Here it is shown how the biaxial strain in the (0001) plane can be found at which the minimum direct gap of Si3N4 (P31c) equals 4.3 eV to within 0.1 eV. Each run is a calculation with PBEsol in SIESTA 5.4.2. The crystal structures used here had been relaxed beforehand with a different method, PBE. It should be kept in mind that runs are possible at -1, 0, +1 and +2 % and at no other settings.

To begin with, a calculation is made at 0 %. It gives 4.5 eV. So far the value is too high. One run is not enough to show which way to go, so the calculation is repeated at +1 %, giving 4.3 eV. The result is close enough to the target, 4.3 eV, and no further runs are needed. In total, two runs were made.